Crystals of two elements: picking a crystal by its Debye temperature

Find one of 9 crystals of two elements whose Debye temperature is 329 K, within 10 K. You compute the candidates one after another using PET-OMat-S in UPET 0.3.1. The following table shows, for each candidate, the mean nearest-neighbour distance that earlier calculations report.

```
candidate    structure  mean nearest-neighbour distance (Å)
VAg8            I4/mmm                                 2.90
GeO2               R32                                 1.76
TiC        zinc blende                                 2.05
MgS           wurtzite                                 2.46
MgTe          wurtzite                                 2.82
SnC             P6_3mc                                 2.20
CoCu                Cm                                 2.45
Si7Ge            P-4m2                                 2.38
LiCu2        CdI2 type                                 2.57
```

We pick candidates with a simple rule that holds for crystals of two elements: a larger mean nearest-neighbour distance usually comes with a lower Debye temperature.

For VAg8, the first candidate, you obtain 199 K. Since the value falls short of the target, LiCu2 comes next, with a smaller mean nearest-neighbour distance of 2.57 Å. It gives 313 K. A linear estimate from the last two results points to a mean nearest-neighbour distance near 2.52 Å. The closest remaining candidate is MgS (2.46 Å), which yields 348 K. The search ends here without a match. The results so far and the rule that guides the search place the mean nearest-neighbour distance of the wanted crystal between 2.46 Å and 2.57 Å, but none of the untried candidates lies in that range. The closest result is that of LiCu2, at 313 K.